For InAlSb2 (R3m), we want the thickness of a film with (11-20) faces at which its ionisation energy equals 4.961 eV within 0.008 eV. Runs with LDA in VASP 6.6.1 settle this. The settings available for the runs were 4.4, 6.7, 8.9 and 11.1 Å, and no others.

The first run, at 4.4 Å, gives 5.161 eV. Because the starting setting was already at the edge of the range, a result that is too high leaves the search with only one direction to move in. Trying 6.7 Å next gives 4.962 eV. That is close enough to the target of 4.961 eV, and the search stops after two runs.